The task is to find the pressure at which MgZn4CuO6 (P3m1) has a mean nearest-neighbour distance of 1.9911 Å. A result within 0.0020 Å counts. We use CHGNet 0.3.0 in the chgnet package. The answer must come from the settings we can actually run. Those are 0, 2, 4 and 8 GPa, and only those.

We begin with a run at 4 GPa. It returns 1.9702 Å. Physics tells us that pressure usually brings the atoms closer together. The value is too low, so we step to 0 GPa. The result is 1.9912 Å. This is close enough to the target of 1.9911 Å. We stop here. Between the runs, interpolation places exactly 1.9911 Å near 0.02 GPa.